Goal: a mean nearest-neighbour distance of 1.960 Å ± 0.001 Å for MoB2 (P6/mmm), by varying the shear strain between [0001] and [11-20]. Calculations: r2SCAN, VASP. The search is restricted to the settings 0, +0.75, +1.5 and +2.25 %.

The first run, at +0.75 %, gives 1.963 Å. This is too high. To find the direction, a second run at +1.5 % gives 1.960 Å. The result is close enough to 1.960 Å, so the search is complete after two runs.